Which of 10 crystals of space group F-43m has a density of 4.7 g/cm³, within 0.3 g/cm³, is determined by calculating the density of one candidate at a time with PBE in VASP 6.6.1. For each candidate, the mean atomic mass is known in advance. The values are as follows.

| candidate | mean atomic mass (u) |
|---|---|
| GaAg2Pt | 120.1 |
| AlAgPtRu | 107.8 |
| CoNi2Ru | 69.3 |
| CaLiAlAu | 67.7 |
| Y4MgZnSe8 | 76.9 |
| AlCu2Ru | 63.8 |
| InAu4Sb | 170.7 |
| BaSrTbTaO6 | 66.1 |
| GaIn4CuS8 | 60.6 |
| LuYCo4 | 83.3 |

For crystals of space group F-43m, earlier results indicate that the density is mostly higher where the mean atomic mass is higher. This trend is used to select the next candidate.

The first candidate is AlAgPtRu, with a calculated density of 11.8 g/cm³. This is above the target, so a crystal with a lower mean atomic mass is taken next: AlCu2Ru, with a mean atomic mass of 63.8 u. It gives 8.2 g/cm³. Since the value exceeds the target, the search moves to a lower mean atomic mass and takes GaIn4CuS8 (60.6 u). Its result is 4.6 g/cm³. The value is within the tolerance of the target, so this is the crystal that was looked for, and three runs were needed.